At which biaxial strain in the (110) plane does the mean nearest-neighbour distance of SrNbO3 (cubic perovskite) reach 2.1832 Å, within 0.0020 Å? Calculations with SevenNet-l3i5 in SevenNet 0.13.0 answer this. Only the settings -2.25, -1.5, -0.75 and 0 % are available for a run, and the search stays within them.

The search begins at 0 %, which gives 2.2148 Å. So far the value is too high. We know that stretching a crystal usually moves its atoms apart. This points to -1.5 % as the next setting, and it yields 2.1938 Å. A straight line through the last two runs reaches the target at about -2.26 %. The nearest available setting is -2.25 %, and it gives 2.1834 Å. This meets the target of 2.1832 Å within the tolerance, after three runs in total.